We search for the biaxial strain in the (001) plane that brings the density of YScAl2N4 (Pmm2) to 4.702 g/cm³. The tolerance is 0.010 g/cm³. All runs use PBE in VASP. We can run at -3, -2, -1 and 0 %. No other settings are possible.

The first run, at -3 %, gives 4.847 g/cm³. The current value is too high. The next setting follows from physics, because stretching a crystal usually lowers its density. We choose -1 %. It yields 4.700 g/cm³. This falls within the tolerance of the target value, 4.702 g/cm³. The search ends after two runs.